### CaTe (rock salt): determination of the biaxial strain in the (111) plane required for a specified volume per atom

The task is to find the biaxial strain in the (111) plane at which the volume per atom of CaTe (rock salt) reaches 30.371 Å³, to within 0.060 Å³. Calculations with PET-OMAD-S in UPET are used to answer it. Calculations can only be run at the following settings: -3, -2, -1 and 0 %.

A first calculation at 0 % yields 31.133 Å³.

The value so far is too high. Since stretching a crystal usually gives it more volume, the next setting is -2 %, on the side this indicates. It gives 30.392 Å³. This is within tolerance of the target, so the search ends after two runs.